Worked exercise: using PBE+D3 in GPAW, determine the thickness of a film with (11-20) faces for which the band gap of CdZnS2 (P3m1) equals 2.284 eV to within 0.030 eV. Before these calculations were made, each structure was relaxed using PBEsol. We are restricted to the settings 3.9, 5.9, 7.9 and 9.8 Å, since runs are possible at these and at no others.

The opening run is made at 3.9 Å, and it returns 2.724 eV. The opening run, at an extreme setting, gave too high a value. That leaves settings on a single side. Next is 5.9 Å, with a result of 2.290 eV. This is within the tolerance, so the search stops here.